Calculations with PBEsol in VASP 6.6.1 are carried out on 11 films with (010) faces, one at a time, to find one with an electron affinity of 4.25 eV, within 0.10 eV.

Earlier calculations provide the band gap for every candidate, as summarised in the following table.

```
candidate        crystal structure    film  band gap (eV)
AlIn4As2P3(010)                 Cm   6.2 Å          0.510
GaIn2AsP2(010)                Imm2  12.3 Å          0.897
YSc2AlN4(010)                   Cm   6.3 Å          1.606
MgZnO2(010)                     Cm   6.5 Å          2.105
Al2GaInS6(010)                  Cm   7.4 Å          0.719
HfTiO4(010)                 P2_1/m   5.8 Å          4.106
Al5As4P(010)                    Cm   4.0 Å          1.911
AlH3(010)                     Pnnm   3.7 Å          3.113
InTe(010)                     C2/m   4.5 Å          0.755
Li2ZnGeO4(010)                C2/m   5.8 Å          2.691
LaLuY2O6(010)                   Cm   5.5 Å          2.456
```

Earlier results for films with (010) faces show that those with a larger band gap mostly have a smaller electron affinity. This relation is used to guide the choice of candidates.

Starting with Li2ZnGeO4(010), the result obtained is 3.59 eV. Since the result falls short of the target, the next candidate should have a smaller band gap. Al5As4P(010), at 1.911 eV, is selected and yields 3.81 eV. On a linear estimate from the last two results, the target corresponds to a band gap of about 0.351 eV. The candidate nearest to this is AlIn4As2P3(010), at 0.510 eV, and the calculation gives 4.72 eV. The straight line through the two latest results reaches the target at a band gap near 1.234 eV. GaIn2AsP2(010), whose band gap of 0.897 eV is the closest among those left, gives 4.07 eV. A straight line through the last two results places the target at a band gap of about 0.790 eV. Of the remaining candidates, InTe(010) comes closest, at 0.755 eV, and gives 4.38 eV. The search ends without a match. Based on the results so far and the rule that guided the search, the wanted crystal should have a band gap between 0.755 eV and 0.897 eV, but none of the remaining candidates falls in that interval. After five runs, the closest result was that of InTe(010), at 4.38 eV.